Finding the pressure that gives YGeSbS4 (I-4m2) the wanted density

For YGeSbS4 (I-4m2), we look for the pressure at which the density comes to 4.53 g/cm³, allowing 0.01 g/cm³ either way. We use PBEsol in GPAW 26.7.0 for each calculation. For this question, the runs are limited to 0, 1, 2 and 3 GPa. Other settings cannot be computed here.

For a start, we try 0 GPa, which gives 4.35 g/cm³. Our result is too low, so we need to move the setting. We know that pressure raises the density. That points us to 1 GPa, which gives 4.41 g/cm³. With a straight line through the two latest results, we expect the target near 3.0 GPa. The nearest setting we have is 3 GPa, and there we get 4.53 g/cm³. This result is within the tolerance, and we are done after three runs.